Among 12 crystals that contain sodium, the workflow seeks one with an effective hole mass within 0.1 mₑ of 0.6 mₑ, calculating the effective hole mass with LDA in SIESTA 5.4.2 for one candidate at a time. Before these calculations, each structure was relaxed with PBE. Earlier calculations give the band gap of each candidate:

```json
[
  {"candidate": "NaLiAg2Te2 (P-3m1)", "band gap (eV)": 0.42},
  {"candidate": "Na2TaNbO6 (C2)", "band gap (eV)": 3.74},
  {"candidate": "NaLiTaNbO6 (R3)", "band gap (eV)": 3.07},
  {"candidate": "NaGaSe2 (I4/mcm)", "band gap (eV)": 1.53},
  {"candidate": "Na2TaAsO6 (R-3)", "band gap (eV)": 2.07},
  {"candidate": "NaLiTaNbO6 (C2)", "band gap (eV)": 3.74},
  {"candidate": "NaLi7O4 (R-3m)", "band gap (eV)": 2.18},
  {"candidate": "NaS (P-62m)", "band gap (eV)": 0.66},
  {"candidate": "Na2Li2B2O5 (P1)", "band gap (eV)": 3.87},
  {"candidate": "NaLiSe (half-Heusler)", "band gap (eV)": 2.39},
  {"candidate": "NaLiNb2O6 (R3)", "band gap (eV)": 3.09},
  {"candidate": "NaLi7B4O10 (P1)", "band gap (eV)": 4.28}
]
```

For crystals that contain sodium, the effective hole mass is mostly larger where the band gap is larger, according to earlier results. The next candidate is chosen on this basis. First, NaLi7B4O10 is calculated. Its effective hole mass is 2.8 mₑ. Since the value is too high, the next candidate is NaGaSe2, whose band gap is smaller (1.53 eV). Result: 0.6 mₑ. This is the crystal being looked for. The search ends after two runs.